The aim is to find the biaxial strain in the (001) plane at which Cr2FeAuO4 (C2/m) attains a mean nearest-neighbour distance of 1.9977 Å, to within 0.0010 Å. Calculations with PBE in the unnamed plane-wave code provide the answer. Only the settings 0, +1, +2 and +3 % enter the calculations, so the answer must come from among them.

Starting at 0 %, we find 1.9748 Å. The search now has a value that is too low. Because stretching a crystal usually moves its atoms apart, it turns to +1 %, and this run produces 1.9829 Å. The linear estimate from the last two runs points to about +2.8 %. We run the nearest available setting, +3 %, and obtain 1.9975 Å. With this result inside the tolerance, the search concludes.